### Selecting among crystals of three elements by their density

The question addressed here is which of 11 crystals of three elements reaches a density of 3.689 g/cm³, allowing a deviation of 0.200 g/cm³. Candidates were calculated singly with PBE in VASP. For every candidate, the mean atomic mass is known beforehand and given below.

```
candidate	mean atomic mass (u)
K4TeBr2 (P-1)	63.40
ScGaO (P4/nmm)	43.56
InAgO2 (R-3m)	63.67
Al3BAs4 (Amm2)	48.93
NbMoTe4 (P1)	116.54
TaCl3F (Cm)	61.26
LiMgCl2 (P1)	25.54
NaZrO2 (P-3m1)	36.55
Lu3Hf2F (P4/mmm)	150.15
Ga3BSb2 (P-3m1)	77.25
Ca2Ge3N (P6/mmm)	52.01
```

Among crystals of three elements, a higher mean atomic mass has in earlier results mostly gone together with a higher density, and the search makes use of this.

For LiMgCl2, the first candidate, the calculated density is 1.754 g/cm³.

The next candidate is Ca2Ge3N, selected for its higher mean atomic mass of 52.01 u, since the previous value was too low. Its result is 3.991 g/cm³.

The last two results define a straight line. It reaches the target at a mean atomic mass of about 48.44 u. Among those left, Al3BAs4 is closest, at 48.93 u, and gives 3.849 g/cm³.

The result falls within the tolerance, so this crystal is the one that was looked for, and the search ends after three runs.